The task is to find the biaxial strain in the (0001) plane that gives ZrHfSe4 (R-3m) a density of states near the Fermi level of 0.43 states/eV per atom. The result may differ from the target by 0.01 states/eV per atom. Each run uses PBE in CP2K. The geometries come from an earlier relaxation with PBEsol, a separate method. The only settings that can be computed are -3, -1.5, 0, +1.5 and +3 %.

The search starts at 0 %. The result is 0.33 states/eV per atom. This value is too low. One run does not show which way to go. A second run is therefore made at -3 %. It gives 0.43 states/eV per atom. The result falls inside the tolerance. The search is complete.